Determination of the strain along [0001] under uniaxial stress that sets the maximum zone-centre phonon frequency without LO shift of ZnO (wurtzite)

The task is to find the strain along [0001] under uniaxial stress at which the maximum zone-centre phonon frequency without LO shift of ZnO (wurtzite) reaches 504 cm⁻¹, within 1 cm⁻¹. This is determined by calculations with PBE in VASP 6.6.1. Permitted settings for the runs: -1.2, 0, +1.2 and +2.4 %.

A first calculation at +1.2 % yields 508 cm⁻¹. The result exceeds the target. A second run at +2.4 %, needed to establish the direction, yields 504 cm⁻¹. This meets the target of 504 cm⁻¹ within the tolerance, and the search stops here.